Goal: a density of 8.430 g/cm³, within 0.400 g/cm³, among 9 crystals of the CsCl type that contain oxygen. Candidates are calculated singly with PBE in VASP 6.6.1.

For all candidates, the mean atomic mass is known in advance:

| candidate | mean atomic mass (u) |
|---|---|
| CaO | 28.04 |
| AgO | 61.93 |
| BiO | 112.49 |
| IrO | 104.11 |
| HgO | 108.29 |
| GaO | 42.86 |
| SeO | 47.48 |
| OsO | 103.11 |
| NiO | 37.35 |

Among crystals of the CsCl type that contain oxygen, a higher mean atomic mass mostly goes with a higher density, as earlier results show. The search uses this to pick candidates.

1. For the first candidate, CaO, the result is 3.672 g/cm³.
2. This is too low, so the next candidate has a higher mean atomic mass: AgO, at 61.93 u. It gives 8.563 g/cm³.

Its value matches the target of 8.430 g/cm³ within the tolerance, so this is the crystal we were looking for.